Question: which thickness of a film with (001) faces brings the electron affinity of Hg (bcc) to 3.89 eV, within 0.02 eV? Method: PBE in Quantum ESPRESSO. No setting other than 3.8, 5.7, 7.6 and 9.4 Å is open for a run.

First run: 3.95 eV at 7.6 Å. Too high. A single run cannot show the direction, so 3.8 Å is tried next. It gives 3.30 eV. One result at 3.8 Å and one at 7.6 Å lie on either side of the target. The next run is at 5.7 Å, in between. It gives 3.90 eV. The result meets the target within the tolerance. No further runs are needed.